This memo tracks a search through 10 crystals that contain calcium for an elastic constant C33 of 236 GPa, within 8 GPa. Each candidate is run separately with PBEsol in the unnamed plane-wave code. Earlier calculations give the following formation energy for each candidate.

| candidate | formation energy (eV/atom) |
|---|---|
| CaZn3Ga (I4mm) | -0.296 |
| BaCaSn2O6 (P4/mmm) | -2.231 |
| CaPd5 (P6/mmm) | -0.335 |
| CaZnO2 (R-3m) | -2.152 |
| CaMgSi2Ge2 (R3m) | -0.223 |
| CaLa2Se4 (I-42d) | -2.053 |
| Ca6SeS5 (P-62m) | -2.101 |
| CaCdBiF (P4/nmm) | -1.610 |
| Ca3ZnO4 (P4/mmm) | -2.575 |
| Ca2AlAgS4 (I-42m) | -1.318 |

The choice is guided by earlier results for crystals that contain calcium, where a higher formation energy usually came with a lower elastic constant C33.

Starting with CaLa2Se4, we get an elastic constant C33 of 114 GPa. That is too low, so we move to a crystal with a lower formation energy: Ca3ZnO4, at -2.575 eV/atom. It gives 237 GPa. That matches the target of 236 GPa, and the search ends with this crystal.